The target is a maximum zone-centre phonon frequency without LO shift of 504.29 cm⁻¹ ± 0.60 cm⁻¹ for ZnCdO2 (R3m). The strain along [0001] under uniaxial stress is varied, and each setting is evaluated with PET-OMat-S in UPET 0.3.1. Runs can be carried out at 0, +1, +2 and +3 % and at no other settings.

An initial calculation at 0 % resulted in 515.54 cm⁻¹. A value that was too high was obtained with the first run, which used an extreme setting. Settings on one side only are left to be tried. +1 % was run next and yielded 512.42 cm⁻¹.

A straight line through the last two runs reaches the target at about +3.6 %. The nearest available setting, +3 %, gave 504.47 cm⁻¹. With this result inside the tolerance, the search was concluded after three runs.